The task: find the share of Ga replaced by In at which Ga6Sb5As (Cm) has a volume per atom of 31.28 Å³, give or take 0.40 Å³. Calculations with PBE, run in VASP 6.6.1, will answer it. Before you choose, check which settings are available. The calculations exist only for 0, 16.7, 50, 83.3 and 100 %.

At 100 %, the first run comes out at 35.33 Å³. The first run already used a setting at the end of the range, and its value came out too high. That leaves only the settings on one side of it, so the next run uses 50 %. It gives 32.05 Å³. Since the last step helped but did not go far enough, we continue to 16.7 %, which yields 29.93 Å³. Here no available setting hits the target. Between 16.7 % and 50 %, two neighbours, the results fall on either side of 31.28 Å³, and both miss the tolerance. The nearest result comes from 50 %: 32.05 Å³. A straight-line estimate puts the target at about 38 %.